Finding the strain along [100] under uniaxial stress that gives NbMo3S8 (Imm2) a target volume per atom

We want the strain along [100] under uniaxial stress at which NbMo3S8 (Imm2) has a volume per atom of 17.02 Å³, to within 0.01 Å³. The runs use LDA in SIESTA 5.4.2. The available settings are -2.4, -1.6, -0.8 and 0 %. There are no runs at any other setting.

The first run is at 0 % and gives 17.11 Å³. Current value: too high. The physics says that stretching a crystal usually gives it more volume, so the next setting is -1.6 %, and it yields 16.94 Å³. A linear estimate from the last two runs gives about -0.85 %. The closest available setting is -0.8 %, and it gives 17.02 Å³. That is within the tolerance, so the search stops here.

For reference, the runs just described, in the order they were carried out:

| strain (%) | volume per atom (Å³) |
|---|---|
| 0 | 17.11 |
| -1.6 | 16.94 |
| -0.8 | 17.02 |